Determination of the biaxial strain in the (0001) plane at which GaInSbAs (R3m) attains a target density

It was to be determined at which biaxial strain in the (0001) plane the density of GaInSbAs (R3m) comes to 5.61 g/cm³ within 0.02 g/cm³. Calculations were performed with UPET 0.3.1 at the PET-MAD-S 1.6 level. Only the settings -4.5, -3, -1.5 and 0 % can be used for the runs.

The starting point was -3 %, for which 5.74 g/cm³ was found. So far the result is too high. It is known that stretching a crystal usually lowers its density. Accordingly, 0 % is chosen as the next setting, and 5.49 g/cm³ is obtained.

Drawing a straight line through the last two points yields about -1.4 % for the target. The next run was therefore performed at -1.5 %, giving 5.62 g/cm³. This lies within the tolerance, and the search is ended.